The question is which of 8 crystals of three elements comes within 0.03 mₑ of an effective electron mass of 0.24 mₑ. Calculations with PBEsol in VASP check one candidate at a time.

The table lists the band gap of every candidate, taken from earlier calculations.

```
candidate  structure  band gap (eV)
AlIn2As3      C222_1          0.361
Li8TeO3        Pm-3m          1.644
Ba2SnS3        P-3m1          1.403
Al2AsP          Ima2          1.131
Ca2NF          P-3m1          1.661
Ta2PbO6         Pnma          2.550
Y2Br3N          Ibam          2.731
Cd3SiO5       P4/nmm          0.960
```

Among crystals of three elements, earlier results show that a larger band gap mostly goes with a larger effective electron mass. This guides the choice.

The first candidate is Li8TeO3, with an effective electron mass of 0.54 mₑ. The result exceeds the target. We move to a smaller band gap and pick Cd3SiO5 (0.960 eV), which gives 0.24 mₑ. This crystal is the one the search looks for, and the search ends after two runs.